The aim of this search is to identify, among 14 crystals of space group C2/m that contain nitrogen, one whose Debye temperature equals 580.92 K to within 20.00 K. Each candidate was calculated individually with SevenNet at the SevenNet-l3i5 level. The candidates and their known mean atomic mass are as follows.

```
candidate,mean atomic mass (u)
HfWMo2N4,76
Sc6AlN7,28
Ta2Nb2CrN5,67
Zr7NbN8,53
Y6ScGaN8,48
Sc4In3N7,44
Sc4AlGaN6,30
ZrTi2TaN4,53
Hf4SiGeN8,66
Zr2HfN3,67
Zr3CN2,52
HfMoN2,76
Ti7NbN8,34
Sc5Al2N7,27
```

Previous results for crystals of space group C2/m that contain nitrogen show a general tendency for the Debye temperature to be lower when the mean atomic mass is higher, and candidates were chosen with this in mind.

The first candidate is Sc4AlGaN6, for which the Debye temperature comes out at 673.55 K. This is too high, so a crystal with a higher mean atomic mass was chosen next: Sc4In3N7, with a mean atomic mass of 44 u. It gives 586.68 K. This crystal meets the requirement, and no further candidates were examined.